At which biaxial strain in the (11-20) plane does YAl5N6 (P3m1) have a density of 3.460 g/cm³, within 0.010 g/cm³? Calculations with PBE in Quantum ESPRESSO 7.5 provide the answer. It is worth keeping in mind that the runs are limited to a fixed set of settings, namely 0, +1.5, +3 and +4.5 %.

The search begins at 0 %, where the value is 3.614 g/cm³. Our current result is too high. We know from physics that stretching a crystal usually lowers its density. This points to +3 % as the next setting, and the calculation gives 3.461 g/cm³. This agrees with the target within the tolerance, which concludes the search.